Which pressure gives WMoN (R3m) a density of 13.588 g/cm³? A deviation of up to 0.010 g/cm³ is accepted. The density is calculated with r2SCAN in VASP. Only 0, 1.5, 3, 4.5 and 6 GPa are open to calculation.

The first run, at 0 GPa, gives 13.479 g/cm³. The result is too low, and pressure raises the density. So 1.5 GPa is the next setting. It yields 13.537 g/cm³. Assuming a straight line through the last two runs, the target falls at about 2.8 GPa. The nearest setting, 3 GPa, gives 13.594 g/cm³. This meets the target, 13.588 g/cm³, within the tolerance. The search took three runs.

All runs described above appear below, in order.

| pressure (GPa) | density (g/cm³) |
|---|---|
| 0 | 13.479 |
| 1.5 | 13.537 |
| 3 | 13.594 |